To find which of 9 crystals of space group R-3 that contain oxygen came to a mean nearest-neighbour distance of 2.124 Å, within 0.009 Å, candidates were calculated singly in MACE 0.3.16 with MACE-MPA-0.

The mean atomic mass was already known for each candidate and is listed below.

| candidate | mean atomic mass (u) |
|---|---|
| Ti8O13 | 28 |
| VCrO3 | 30 |
| SnPb3O6 | 84 |
| La2CdSiO6 | 51 |
| YAlO3 | 33 |
| Sr2LaRuO6 | 51 |
| La2HfPbO6 | 76 |
| Sr2YRuO6 | 46 |
| Sr2ScRuO6 | 42 |

In earlier results for crystals of space group R-3 that contain oxygen, those with a higher mean atomic mass tended to have a larger mean nearest-neighbour distance. Candidates were chosen with this in mind. First, Ti8O13 was taken, giving a mean nearest-neighbour distance of 1.945 Å. To raise the value, Sr2LaRuO6 was calculated next, its mean atomic mass being 51 u and thus higher. The result was 2.137 Å. A candidate with a lower mean atomic mass was needed because the result was too high. Sr2YRuO6, with 46 u, gave 2.121 Å. This was the crystal sought, and the search ended after three runs.